### Matching a target band gap within a set of crystals of space group Cm that contain arsenic

Which of 9 crystals of space group Cm that contain arsenic has a band gap of 0.458 eV, within 0.050 eV? The band gap is calculated with LDA in SIESTA for one candidate at a time. Before these calculations, all structures had been relaxed with r2SCAN.

For each candidate the mean atomic mass is known in advance:

```
candidate    mean atomic mass (u)
Al2InBAs4                    59.9
Al7Sb4As3                    64.3
Al4In2As3P3                  54.6
Al4Ga2Sb5As                  77.6
TaNb3As2P2                   83.9
Al4Ga2AsP5                   39.8
TaNb3Sb2As2                 106.6
In7Sb4As3                   108.3
Ga7Sb4As3                    85.7
```

Earlier results for crystals of space group Cm that contain arsenic show that those with a higher mean atomic mass mostly have a smaller band gap. This guides the choice of candidates.

First candidate: TaNb3Sb2As2. Its band gap is 0.000 eV. That is too low. Next comes a crystal with a lower mean atomic mass: Ga7Sb4As3, at 85.7 u. It gives 0.000 eV. The value is too low. Al7Sb4As3, with a lower mean atomic mass of 64.3 u, comes next and gives 0.882 eV. The last two results, joined by a straight line, place the target near a mean atomic mass of 74.6 u. Al4Ga2Sb5As, with 77.6 u, is closest of those left. Result: 0.424 eV. With a target of 0.458 eV, this crystal meets the criterion, and no further crystals are needed.